**Search over biaxial strain in the (001) plane for a specified maximum zone-centre phonon frequency without LO shift of ZrN (rock salt)**

The task is to find the biaxial strain in the (001) plane at which the maximum zone-centre phonon frequency without LO shift of ZrN (rock salt) reaches 571.3 cm⁻¹, to within 4.0 cm⁻¹. Calculations with r2SCAN in the unnamed code are used to answer it. Only the settings -3, -2, -1 and 0 % are available for calculation.

Starting at 0 %, the value obtained is 487.6 cm⁻¹.
Starting from an extreme setting produced a value that is too low, so every remaining candidate lies on the opposite side. Running -2 % next yields 543.4 cm⁻¹.
On a linear estimate the target lies at roughly -3.0 %, so the next run was at -3 %. It gives 572.7 cm⁻¹.
This meets the target of 571.3 cm⁻¹ within tolerance. The search is complete after three runs.